The task is to find, among 11 germanium-doped crystals, one whose substitution energy is 3.255 eV, within 0.100 eV. Candidates are calculated one after another with r2SCAN in the unnamed code.

We start from the change in volume per atom of each candidate, known from earlier calculations:

| candidate | crystal structure | defect | change in volume (%) |
|---|---|---|---|
| AlIn3B2Sb6 | C222 | Ge-doped, cell of 24 atoms | -2.10 |
| CoNi3Si4 | Pm | Ge-doped, cell of 32 atoms | 0.72 |
| Cu2Sb | P4/nmm | Ge-doped, cell of 24 atoms | -1.90 |
| Ga3In5Ir4 | P-43m | Ge-doped, cell of 24 atoms | -0.03 |
| Nb2Si3C5 | P3m1 | Ge-doped, cell of 40 atoms | 2.70 |
| AlGaPN | R3m | Ge-doped, cell of 28 atoms | 1.97 |
| YGaO3 | Pnma | Ge-doped, cell of 40 atoms | 1.29 |
| InGaZnO4 | R3m | Ge-doped, cell of 28 atoms | 1.19 |
| MoBi6O12 | R-3 | Ge-doped, cell of 57 atoms | -0.30 |
| HfTi3Si8 | C222 | Ge-doped, cell of 36 atoms | 0.52 |
| LaRhSi | P2_13 | Ge-doped, cell of 24 atoms | 0.53 |

Earlier results for germanium-doped crystals show that those with a larger change in volume per atom mostly have a higher substitution energy. We use this to guide the choice.

For Ge-doped AlIn3B2Sb6, the first crystal calculated, the substitution energy is 0.420 eV. The result is below the target, which points to a crystal with a larger change in volume per atom. For Ge-doped YGaO3, with a change in volume per atom of 1.29 %, the value obtained is 3.269 eV. That matches the target within the tolerance. This crystal is the one we were looking for.